**Setting the maximum atomic spin moment of CrRh3 (Cu3Au type) by varying the strain along [111] under uniaxial stress**

Calculations with PBEsol in FLEUR are used to find the strain along [111] under uniaxial stress at which CrRh3 (Cu3Au type) has a maximum atomic spin moment of 1.875 μB, to within 0.006 μB. Structures relaxed previously with r2SCAN were used for these calculations. No settings other than 0, +1.2, +2.4 and +3.6 % were considered in the runs.

Starting at 0 %, a value of 1.805 μB is obtained. A value that is too low was obtained in the first run, which used the extreme setting. Only one side is therefore left, and +2.4 % is run next, giving 1.877 μB. This result lies within the tolerance, so no further runs are made. Interpolation between the runs places exactly 1.875 μB at about +2.33 %.